A sequence of runs with rev-vdW-DF2 in VASP is carried out to identify the pressure at which the lattice parameter a of SiSn2C (R3m) equals 3.528 Å within 0.005 Å. The settings considered here are restricted to 0, 2, 4 and 6 GPa.

A first calculation at 0 GPa gives 3.621 Å. It is known that pressure usually shortens the lattice parameters. With the current value too high, the calculation was therefore repeated at 4 GPa, which yielded 3.553 Å. From a straight line through the two most recent results, the target is expected at about 5.5 GPa. The run is made at 6 GPa, the nearest available setting, and gives 3.525 Å. With this value, the target of 3.528 Å is met within the tolerance, so the search was ended after three runs.

The calculations are summarised below in the order of their execution.

```
pressure (GPa)	a (Å)
0	3.621
4	3.553
6	3.525
```